### The strain normal to the plane of MnCoSn2O6 (R3) as a function of biaxial strain in the (0001) plane

The question is at which biaxial strain in the (0001) plane the strain normal to the plane of MnCoSn2O6 (R3) reaches 2.6 %, within 0.2 %. Calculations with rigid-ion Morse in LAMMPS 22 Jul 2025 answer it. Calculations are available only at -3, -1.5, +1.5 and +3 %, so the answer must be chosen from these settings.

Starting at -1.5 % gives 1.3 %. Because a crystal that is stretched in a plane usually gets thinner across it, a value that is too low calls for a move to -3 %. That setting gives 2.6 %. The result is within the tolerance, which ends the search after two runs.